Using VASP with LDA, candidates from 8 crystals that contain gold are calculated one by one until the density matches 15.3 g/cm³ within 0.1 g/cm³.

Known in advance is the mean atomic mass of each candidate, as listed here:

| candidate | structure | mean atomic mass (u) |
|---|---|---|
| Ta3Au | Pm-3n | 185.0 |
| AuSb3 | Im-3m | 140.6 |
| AuTc3 | Cu3Au type | 122.0 |
| Cu3Au | Cu3Au type | 96.9 |
| CdAu | WC type | 154.7 |
| MnAu2 | I4/mmm | 149.6 |
| ScAu3 | Fm-3m | 159.0 |
| Hf3Au | Cu3Au type | 183.1 |

For crystals that contain gold, the mean atomic mass and the density mostly rise together in earlier results, with a higher mean atomic mass going with a higher density. The choice below follows this.

1. First, Ta3Au is calculated, giving 18.1 g/cm³.
2. Since the result is too high, we pick a crystal with a lower mean atomic mass, namely CdAu (154.7 u), and get 14.5 g/cm³.
3. Next, a linear estimate from the last two results gives a mean atomic mass of about 161.4 u, so ScAu3 (159.0 u) is calculated. It gives 15.3 g/cm³.

This crystal matches the target of 15.3 g/cm³ within the tolerance, so it is the one we were looking for.